This search looks for the share of Ge replaced by Si at which the lattice parameter c of Ge2CSO (Cc) equals 5.500 Å, with a tolerance of 0.010 Å. The calculations are done with PBE in VASP. No setting other than 0, 25, 50, 75 and 100 % is available for a run.

The search begins at 50 %, which gives 5.657 Å. Since the value is too high and one run cannot indicate the direction, 75 % is tried next and gives 5.576 Å. A straight line through the last two runs reaches the target at about 98 %. The nearest available setting is 100 %, which gives 5.500 Å. This is within the tolerance, and the search ends.

For reference, the runs are tabulated below in the sequence in which they were carried out.

| share replaced (%) | c (Å) |
|---|---|
| 50 | 5.657 |
| 75 | 5.576 |
| 100 | 5.500 |